# Locating the biaxial strain in the (11-20) plane that yields a desired band gap for Zn6Cd2Se3S5 (P3m1)

We determine the biaxial strain in the (11-20) plane at which Zn6Cd2Se3S5 (P3m1) attains a band gap of 0.590 eV to within 0.009 eV, using PBEsol in VASP 6.6.1. No setting other than 0, +0.5, +1 and +1.5 % can be sampled.

Starting from 0 %, the calculation gives 0.767 eV. The opening run at the edge of the range produced a value that is too high. With one side excluded, the search continues at +1 %, which yields 0.646 eV. A linear estimate from the last two points places the target near +1.46 %. We run the closest setting, +1.5 %, and obtain 0.585 eV. No further adjustment is required, as this result meets the tolerance.